Our aim is a crystal with a density of 9.0 g/cm³, within 0.2 g/cm³, among 16 crystals that contain nickel. We calculate candidates one after the other with r2SCAN in VASP 6.6.1. Below, we list the mean atomic mass of each candidate, available before the search.

```
candidate           mean atomic mass (u)
Co3NiSi3Ge (R3)                     49.0
TiNi3Si3Ge (Pm)                     47.6
Al6NiCu2Ru3 (Cmmm)                  54.2
Co2NiSi6 (I4/mmm)                   38.3
HfCoNiSi2 (I-4m2)                   70.5
NiMo (WC type)                      77.3
TiAl9Ni2Pt3 (R3)                    66.2
Sr2NiSeO6 (I4/m)                    40.9
NiCO3 (R-3c)                        23.7
MnNi (CsCl type)                    56.8
SrZrNi2Sb2 (R3m)                    90.0
MnAlNi2 (Heusler)                   49.8
NiPtGe2 (Pm)                        99.8
LaMgNi4 (F-43m)                     66.3
BaNiS3 (P6_3/mmc)                   58.4
Al2NiCu (P4/mmm)                    44.1
```

The choice follows a trend from earlier results for crystals that contain nickel: where the mean atomic mass is higher, the density is mostly higher.

For Co3NiSi3Ge, the first candidate, we get 7.4 g/cm³. We are below the target and move to a higher mean atomic mass: LaMgNi4, at 66.3 u, yields 7.5 g/cm³. To bring the value up, we take NiMo, a crystal with a higher mean atomic mass of 77.3 u. The result is 9.7 g/cm³. By linear estimate from the last two results, the target lies near a mean atomic mass of 73.8 u. The closest remaining candidate, HfCoNiSi2 at 70.5 u, gives 8.9 g/cm³. This is the crystal in question, and the search ends after four runs.